Finding the thickness of a film with (101) faces that gives W2B (I4/mcm) a set work function

We calculate the work function of W2B (I4/mcm) with PBE in Quantum ESPRESSO 7.5 at several values of the thickness of a film with (101) faces until it equals 4.285 eV within 0.006 eV. Runs can be made at 3.6, 5.4, 7.3 and 9.1 Å only.

Start at 3.6 Å, which gives 4.048 eV. Since the first run, at an end setting, already gave a value that is too low, only one side is left. Next: 7.3 Å, giving 4.301 eV. The target lies between the results at 3.6 Å and 7.3 Å, so 5.4 Å comes next and gives 4.285 eV. This is within the tolerance of the target, so the search ends.

The table below gathers these runs in sequence.

```
thickness (Å)  work function (eV)
3.6                         4.048
7.3                         4.301
5.4                         4.285
```